At which biaxial strain in the (001) plane does the band gap of Al2AsP (Pmn2_1) come to 2.355 eV, within 0.007 eV? Calculations with HSE06 in PySCF answer this. The crystal structures were relaxed with PBEsol before these calculations. Runs are available only at the following settings: -0.8, 0, +0.8 and +1.6 %.

At 0 %, the starting point, the result is 2.396 eV.

Too high so far. To find out which way to move, a second run is done at +0.8 %, with a result of 2.354 eV.

The result lies within the tolerance, and the search is finished.

To hit 2.355 eV exactly, interpolation between the runs gives a setting of about +0.781 %.